A search of crystals that contain sodium for a given density

The target is a density of 7.04 g/cm³, within 0.10 g/cm³. The candidates are 10 crystals that contain sodium. They are calculated one after the other with PBEsol in the unnamed plane-wave code.

The following table gives the mean atomic mass, known in advance, for all candidates:

| candidate | mean atomic mass (u) |
|---|---|
| NaMgSb (P6_3mc) | 56.35 |
| NaMgP (P6_3mc) | 26.09 |
| NaAuO (Cmme) | 78.65 |
| NaLiAl2O4 (C2/m) | 18.49 |
| NaLiTe2 (P3m1) | 71.28 |
| NaTaSO2 (P4/mmm) | 53.60 |
| NaMnPO4 (Pnma) | 24.70 |
| NaLiTe2 (P6_3/mmc) | 71.28 |
| NaInS2 (R-3m) | 50.48 |
| Na2Li2AgBr2Cl3 (Imm2) | 43.39 |

Earlier results for crystals that contain sodium show that a higher mean atomic mass mostly goes with a higher density. This guides the choice among these candidates.

We start with NaMgP, which gives 1.77 g/cm³.

The result is below the target, so we pick a crystal with a higher mean atomic mass. This is NaAuO, with 78.65 u. It yields 7.08 g/cm³.

Its result lies within the tolerance of the target value, 7.04 g/cm³. This crystal is the one sought.